Which of 12 crystals of space group P2/m has a volume per atom of 10.6 Å³, within 0.4 Å³? To find out, I calculated the volume per atom for one candidate at a time. I used PBEsol in VASP 6.6.1. The table below shows the known mean atomic mass of each candidate.

| candidate | mean atomic mass (u) |
|---|---|
| ZrHf3Sn4S16 | 67.27 |
| ZrHfN2 | 74.43 |
| Sc4Al3InN8 | 30.48 |
| Fe2NiPt | 91.37 |
| Y2Sc2AlInN6 | 41.13 |
| ZrGe2SnO8 | 40.27 |
| FeReS4 | 61.72 |
| TaW3 | 183.12 |
| CoCu2AuSn4 | 107.23 |
| SrCaBrN | 55.40 |
| NbWMo2 | 117.16 |
| NaLiNb2N4 | 33.97 |

Among crystals of space group P2/m, a higher mean atomic mass mostly goes with a larger volume per atom. This is known from earlier results. It helps us choose the next candidate.

I started with Y2Sc2AlInN6. The calculation gives 12.1 Å³. The value lies above the target. A crystal with a lower mean atomic mass is therefore next. This is Sc4Al3InN8, at 30.48 u. The result is 10.4 Å³. The result lies within the tolerance. This crystal is the answer, found after two runs.